The task is to find which of 12 films with (10-10) faces has a density of states near the Fermi level of 0.36 states/eV per atom, within 0.04 states/eV per atom. Single-candidate runs with LDA in the unnamed code are used. Table: mean nearest-neighbour distance of the candidates, from earlier calculations.

```
candidate        crystal structure                     film  mean nearest-neighbour distance (Å)
Ti(10-10)                        –  13 Å, Ti at the surface                               2.6265
WMo2(10-10)              CdI2 type                   11.5 Å                               2.5940
CoRe2Mo(10-10)                   –   9 Å, Mo at the surface                               2.5756
Cd3CuO4(10-10)                   –  12 Å, Cu at the surface                               2.0238
TiS(10-10)               NiAs type                    5.5 Å                               2.3659
MnNiS2(10-10)                 R-3m                    3.8 Å                               2.1083
GeSn(10-10)              NiAs type                   10.1 Å                               2.7679
Ta3Nb2N5(10-10)                  –   7 Å, Nb at the surface                               2.0619
Ti4Ta(10-10)                     –  13 Å, Ta at the surface                               2.6632
CoRe2W(10-10)                    –    9 Å, W at the surface                               2.5773
TaN(10-10)                   P-62m                    7.4 Å                               2.0627
Pd2Si(10-10)                 P-62m                   16.7 Å                               2.4046
```

In earlier results for films with (10-10) faces, mean nearest-neighbour distance and density of states near the Fermi level mostly rise together, with a larger mean nearest-neighbour distance corresponding to a higher density of states near the Fermi level. Candidates are chosen accordingly. First, TiS(10-10) is calculated, giving 0.66 states/eV per atom. The value is above the target. The next candidate, MnNiS2(10-10), has a smaller mean nearest-neighbour distance (2.1083 Å) and gives 0.72 states/eV per atom. With MnNiS2(10-10) the result moved away from the target. The dependence on mean nearest-neighbour distance is only approximate, and further candidates are tried. Since the result exceeds the target, the search turns to Cd3CuO4(10-10), whose mean nearest-neighbour distance is smaller, at 2.0238 Å. Its result is 0.37 states/eV per atom. This crystal satisfies the tolerance for the target value 0.36 states/eV per atom, which ends the search after three runs.